Target: a density of 4.002 g/cm³ for Si3GeC4 (Pmm2), within 0.006 g/cm³. Parameter: pressure. Method: LDA in VASP. Runs are limited to 0, 1, 2 and 4 GPa.

At 2 GPa, the calculated value is 3.952 g/cm³. The current result is too low. Since pressure raises the density, the next run uses 4 GPa, on the side this indicates. It gives 4.006 g/cm³. The deviation from the target is within the tolerance, which ends the search. An interpolation between the runs places the exact value of 4.002 g/cm³ near 3.85 GPa.